Finding a crystal with a set band gap among crystals of space group R-3m

We searched 11 crystals of space group R-3m for one with a band gap of 1.54 eV (within 0.20 eV). Candidates were calculated one after another with HSE06 in VASP. The crystal structures had been relaxed with PBE before these calculations. For each candidate, the mean atomic mass was known beforehand:

\begin{tabular}{lr}
\hline
candidate & mean atomic mass (u) \\
\hline
KYS2 & 48.03 \\
RbYS2 & 59.62 \\
Si3Ge3N8 & 29.59 \\
Hg2SeS & 128.05 \\
NaYS2 & 44.00 \\
Pb4Te3Se & 161.32 \\
MgCr4Te8 & 96.39 \\
CrAuS2 & 78.27 \\
Li4BrCl3 & 26.75 \\
GaP & 50.35 \\
Li2Co3SbO8 & 31.46 \\
\hline
\end{tabular}

Earlier results had shown that, for crystals of space group R-3m, the mean atomic mass and band gap mostly move in opposite directions, a higher mean atomic mass going with a smaller band gap. This informed the choice. The search began with Pb4Te3Se. Its band gap was 1.14 eV. Since the result was too low, we chose Hg2SeS, with a lower mean atomic mass (128.05 u). Its result was 0.00 eV. Hg2SeS did not follow the rule of thumb: its result lay further from the target. The mean atomic mass was not all that mattered, so we kept going. Since the result was too low, we chose MgCr4Te8, with a lower mean atomic mass (96.39 u). Its result was 0.00 eV. Too low. The next candidate, GaP, had a lower mean atomic mass of 50.35 u and came out at 1.54 eV. The result was within the tolerance, and the search ended with this crystal.